Searching sheets that contain bismuth for a set ionisation energy

The task was to find, among 8 sheets that contain bismuth, one whose ionisation energy was 7.36 eV within 0.03 eV. Candidates were calculated one at a time with PBE+D3 in VASP. Structural relaxation had been done separately, with PBE+D3(BJ). From earlier calculations, the candidates had the following values of band gap:

| candidate | form | band gap (eV) |
|---|---|---|
| Bi2Te2Se | parallel, Te over Bi | 0.619 |
| Bi4BrCl3O4 | single layer | 2.677 |
| BiSbTe3 | 3 layers | 0.338 |
| Bi3SbTe6 | single layer | 0.936 |
| Bi4Te3S3 | single layer | 0.490 |
| Bi2Te3 | 2 layers | 0.560 |
| BiSbTe2Se | 3 layers | 0.309 |
| BiSb3Te4Se2 | 2 layers | 0.397 |

We relied on a trend seen earlier for sheets that contain bismuth, where those with a larger band gap mostly also had a higher ionisation energy.

For the first candidate, BiSbTe2Se, the ionisation energy came out as 4.84 eV. The value fell short of the target, so we moved to a larger band gap and took Bi4BrCl3O4 (2.677 eV), which gave 7.37 eV. It met the target of 7.36 eV, so no further crystals were examined.